**Screening single layers for a chosen ionisation energy**

The search covers 8 single layers, looking for an ionisation energy of 7.587 eV within 0.060 eV, and each candidate is calculated individually with SCAN in GPAW. The geometries used here come from an earlier relaxation with r2SCAN.

From earlier calculations, the band gap of each candidate is already known:

| candidate | band gap (eV) |
|---|---|
| ZrSeS | 1.206 |
| TiSeS | 0.893 |
| BiBrO | 2.711 |
| BiIO | 1.785 |
| BiClO | 3.053 |
| Sn3Se4S2 | 1.213 |
| GeSnSe4 | 0.456 |
| W2MoS6 | 1.708 |

Among single layers, earlier results indicate that a larger band gap usually goes with a higher ionisation energy. That trend is used to guide the search.

1. TiSeS was calculated first and gives an ionisation energy of 6.700 eV.
2. That is too low, so the next candidate should have a band gap that is larger: W2MoS6, with 1.708 eV. It gives 6.055 eV.
3. This is a step away from the target for W2MoS6, which the rule of thumb did not predict, so the band gap is not the whole story. The search continues with the remaining candidates. Being too low, this calls for a candidate with a band gap that is larger. BiClO, at 3.053 eV, gives 7.744 eV.
4. Following a linear estimate based on the last two results, a band gap near 2.928 eV should hit the target. Among the candidates left, BiBrO (2.711 eV) is nearest and gives 7.576 eV.

That matches the target of 7.587 eV, and the search ends after four runs.